## Density as a selection criterion for crystals that contain oxygen

The aim is to identify which of 11 crystals that contain oxygen has a density of 3.55 g/cm³ within 0.20 g/cm³. Candidates are calculated one after another with PBE+U in SIESTA.

Known values of the mean atomic mass for the candidates are collected in the table below.

```
candidate,mean atomic mass (u)
Mg2TiGeO6 (R3),26.5
NiCO3 (R-3c),23.7
Li2NiP2O7 (Imma),20.5
CaCoSi2O6 (C2/c),25.1
InAgW2O8 (P2),59.9
TiRuO3 (Cc),39.4
Mg2CrSO8 (Amm2),21.7
ZrTiO4 (P2_1),33.8
Si2GeSnO8 (Immm),31.3
PbTiO3 (P4mm),60.6
SrTi2SnO6 (P4mm),39.8
```

For crystals that contain oxygen, it is known from earlier results that a higher mean atomic mass is mostly accompanied by a higher density. This trend is used to select the next candidate.

The calculation of Mg2CrSO8 is carried out first and gives 2.96 g/cm³. This result is below the target, so a crystal with a higher mean atomic mass is taken next: CaCoSi2O6, whose mean atomic mass is 25.1 u. It gives 3.68 g/cm³. The search ends here, since this crystal reaches the target of 3.55 g/cm³ within the tolerance after two runs.